### Which biaxial strain in its plane gives Ti3Se5S (single layer) the wanted mean nearest-neighbour distance

Problem: at which biaxial strain in its plane does the mean nearest-neighbour distance of Ti3Se5S (single layer) reach 2.5108 Å, within 0.0006 Å? I answer this with PBE calculations in GPAW. The settings available to me are 0, +0.5, +1 and +1.5 %, and nothing in between.

My first calculation is at 0 %, and the result is 2.4998 Å. With the value too low, I use the fact that stretching a crystal usually moves its atoms apart and pick +0.5 % next. This gives 2.5035 Å. From the last two points, a straight line gives roughly +1.49 %. The closest setting I can use is +1.5 %, and it gives 2.5110 Å. I am now within the tolerance of the target and stop after three runs.